## Search over pressure for a prescribed change in volume per atom of CdPbTeSe (R3m)

The question is at which pressure the change in volume per atom of CdPbTeSe (R3m) equals -12.08 %, to within 0.40 %. It is answered by PET-OMat-S calculations carried out in UPET 0.3.1. Runs are available only at the following settings: 2, 4, 6 and 8 GPa.

The initial calculation at 6 GPa yields -9.80 %. Result too high. To establish the direction, the next run is at 4 GPa: -7.09 %. The last two results, joined by a straight line, put the target near 7.7 GPa. The run is made at 8 GPa, the closest available setting, and gives -12.11 %. The result agrees with the target of -12.08 % within the tolerance. The search is complete after three runs.

Runs, in chronological order:

| pressure (GPa) | change in volume (%) |
|---|---|
| 6 | -9.80 |
| 4 | -7.09 |
| 8 | -12.11 |